The aim is to find the pressure that brings the minimum optical phonon frequency of HfSnS4 (P-3m1) to 24.20 cm⁻¹ within 0.50 cm⁻¹. We calculate this with PBE+D3(BJ) in VASP. We compute this quantity only at 0, 0.5, 1 and 2 GPa.

The search begins at 1 GPa, which yields 29.70 cm⁻¹. A second run at 0.5 GPa gives 27.17 cm⁻¹. It is needed because the first value is too high and one run does not show which way to move. The straight line through the two most recent points crosses the target at roughly −0.09 GPa. Running at 0 GPa, as close as the settings allow, gives 24.20 cm⁻¹. The result meets the tolerance, and no further runs are needed.